**Finding the thickness of a film with (100) faces that gives TiSi2 (Cmcm) a chosen surface energy**

We want to find the thickness of a film with (100) faces at which TiSi2 (Cmcm) has a surface energy of 1.77 J/m², give or take 0.01 J/m². To do so, we run calculations with SevenNet-0 in SevenNet. It helps to keep in mind that the calculations cover just 3.5, 5.3, 7.1 and 8.9 Å, and nothing beyond these settings.

A first calculation at 7.1 Å yields 1.52 J/m².

This falls short of the target. One result alone cannot tell us the direction to go, so we try 8.9 Å next and get 1.51 J/m².

Since the last change made things worse, the next run goes the other way, to 3.5 Å. The result is 1.77 J/m².

The target of 1.77 J/m² has now been reached closely enough, and the search finishes after three runs.

Taken together, the runs described above look like this, listed in the order they were performed.

| thickness (Å) | surface energy (J/m²) |
|---|---|
| 7.1 | 1.52 |
| 8.9 | 1.51 |
| 3.5 | 1.77 |